Out of 13 crystals of four elements, I want one whose effective hole mass comes to 1.21 mₑ within 0.09 mₑ. The calculations use SCAN in VASP 6.6.1, and I do them for one candidate at a time. The candidates and their band gaps, taken from earlier calculations, are listed below.

| candidate | structure | band gap (eV) |
|---|---|---|
| NaCNO | R3m | 4.95 |
| LuSc2AlO6 | P-6m2 | 3.96 |
| AlGaInAs3 | P3m1 | 0.40 |
| KGaSiO4 | P6_3 | 4.58 |
| K3NaTe2O6 | P-3 | 3.85 |
| CsGeI2Br | P4/mmm | 0.52 |
| CsSnI2Br | P4/mmm | 0.37 |
| Al2GaAsP2 | I-4m2 | 1.82 |
| Ba2TiSnO6 | P4/mmm | 2.93 |
| CsLuCdSe3 | Cmcm | 2.62 |
| SrZrAl2O6 | P4/mmm | 2.13 |
| CsPbI2Br | P4/mmm | 1.57 |
| SiGeSn2O8 | Immm | 2.19 |

Among crystals of four elements, a larger band gap has mostly gone with a larger effective hole mass in earlier results, so I chose the next candidate on that basis.

1. First run: CsPbI2Br, giving 0.15 mₑ.
2. Below the target, so next comes K3NaTe2O6, whose band gap is larger at 3.85 eV. It gives 2.03 mₑ.
3. Linear estimate from the last two results: a band gap of about 2.86 eV. Nearest remaining candidate: Ba2TiSnO6, with 2.93 eV. Result: 1.16 mₑ.

That is within tolerance of the target, so this is the crystal the search was for.